**On the pressure required for a specified volume per atom in Zn2TeS (P3m1)**

Calculations with PBE in GPAW 26.7.0 are used to find the pressure at which the volume per atom of Zn2TeS (P3m1) matches 23.943 Å³, with a tolerance of 0.030 Å³. Runs were possible at 0, 0.5, 1 and 1.5 GPa only, and the discussion below is confined to these settings.

The first calculation, at 0 GPa, gives 24.587 Å³.
At 0.5 GPa, the calculation gives 24.361 Å³. This setting was selected because the preceding value was too high and because pressure lowers the volume per atom.
A straight line through the last two results reaches the target at about 1.42 GPa. The nearest available setting is 1.5 GPa, which gives 23.940 Å³.
As this value is within the tolerance of the target, the search is concluded, having required three runs in total.